The task is to find, among 10 crystals of three elements, a crystal whose maximum zone-centre phonon frequency without LO shift is 234 cm⁻¹ to within 20 cm⁻¹. Candidates are computed one by one with SOGGA in VASP 6.6.1.

We already have the volume per atom for each candidate from previous calculations:

```
candidate                  volume per atom (Å³)
AlGaNi2 (Heusler)                         11.68
TaAgO3 (cubic perovskite)                 12.31
LaLuO3 (P-6m2)                            19.53
Pt2WMo (P4/mmm)                           14.88
BaTiO3 (P4mm)                             12.55
CaCuBi (Pnma)                             22.81
BaTiO3 (R-3)                              13.93
LiNbO2 (P6_3/mmc)                          9.33
CaCuBi (half-Heusler)                     23.50
AlGaCo2 (Heusler)                         11.26
```

Among crystals of three elements, a larger volume per atom has mostly gone together with a lower maximum zone-centre phonon frequency without LO shift in earlier results, and we use this to choose.

We start with LiNbO2, whose maximum zone-centre phonon frequency without LO shift comes out as 708 cm⁻¹. That is too high, so next we take a crystal with a larger volume per atom: CaCuBi (Pnma), whose volume per atom is 22.81 Å³. It gives 213 cm⁻¹. Too low. The next candidate, Pt2WMo, has a smaller volume per atom (14.88 Å³) and gives 228 cm⁻¹. Since the result lies within the tolerance, this is the crystal sought and no further candidates need checking.